CdP2 (Pna2_1): determination of the biaxial strain in the (001) plane required for a specified maximum zone-centre phonon frequency without LO shift

At what biaxial strain in the (001) plane does CdP2 (Pna2_1) have a maximum zone-centre phonon frequency without LO shift of 455 cm⁻¹, within 1 cm⁻¹? This is determined by calculation, using PBEsol in the unnamed code. The settings that can be calculated are -2.4, -1.2, 0, +1.2 and +2.4 %. Values in between cannot be run.

The first run, at 0 %, gives 459 cm⁻¹. This is too high, and a single run does not show which way to go, so a second run was made at -1.2 %. It gives 463 cm⁻¹.

Drawing a straight line through the two most recent results puts the target near +1.2 %. At +1.2 %, the closest available setting, the result is 455 cm⁻¹. The result is within tolerance of the target of 455 cm⁻¹, and the search closes here.